### Finding the share of Sr replaced by Ca that gives Sr2TiPbO6 (I4/m) a chosen lattice parameter c

For Sr2TiPbO6 (I4/m), the lattice parameter c should reach 8.0990 Å, within 0.0060 Å. The share of Sr replaced by Ca needed is found with PBEsol in VASP 6.6.1. Calculations are available only at 0, 25, 50, 75 and 100 %.

At 25 %, the first run gives 8.2046 Å.

This is too high, and one run does not show which way to go, so a second run follows at 50 %. It gives 8.1760 Å.

Right direction, not far enough: the next run, at 75 %, gives 8.1388 Å.

The target is still further on, so 100 % comes next. It gives 8.0977 Å.

The search therefore ends, since the result is within the tolerance.

Interpolating between the runs gives about 99.2 % for exactly 8.0990 Å.

The following table gives every run in the sequence in which it was carried out.

```
share replaced (%)   c (Å)
25                  8.2046
50                  8.1760
75                  8.1388
100                 8.0977
```